The task is to find the thickness of a film with (110) faces at which LiBO2 (I-42d) has an ionisation energy of 6.514 eV. A deviation of 0.010 eV is allowed. Each run is a calculation with PBE, done in Quantum ESPRESSO. Only the following settings can be computed: 4.5, 6, 7.4 and 8.9 Å.

We start at 4.5 Å. The result is 6.154 eV. The first run used a setting at one end of the range, and its value is too low. Only settings on one side remain. The next run uses 6 Å. It gives 6.434 eV. The value moved toward the target but did not reach it. So we continue to 7.4 Å. It gives 6.486 eV. This is closer, but the target is not yet reached. We go further, to 8.9 Å. There we get 6.511 eV. The result lies within the tolerance. We are done after four runs.